For NaCNO (R3m), we look for the pressure that brings the minimum direct gap to 4.541 eV, within 0.010 eV. Each setting is calculated with LDA, using Quantum ESPRESSO. Structural relaxation was done first, with r2SCAN, and the calculations here were run on the resulting structures. The calculations are limited to 0, 2.5, 5, 7.5 and 10 GPa, and no other settings are possible.

A first calculation at 0 GPa gives 4.411 eV. First run: extreme setting, value too low. Only the settings on one side remain, so 2.5 GPa comes next. Result: 4.503 eV.

That moved toward the target without reaching it. Going further, to 7.5 GPa, gives 4.618 eV. From the last two results, a straight line meets the target at roughly 4.2 GPa. The run at 5 GPa, the closest available, gives 4.569 eV. No available setting meets the tolerance. The target 4.541 eV falls between the results of the neighbouring settings 2.5 GPa and 5 GPa. Of these, 5 GPa comes closest, at 4.569 eV. Drawing a straight line between the two results, the target would be reached at about 3.9 GPa.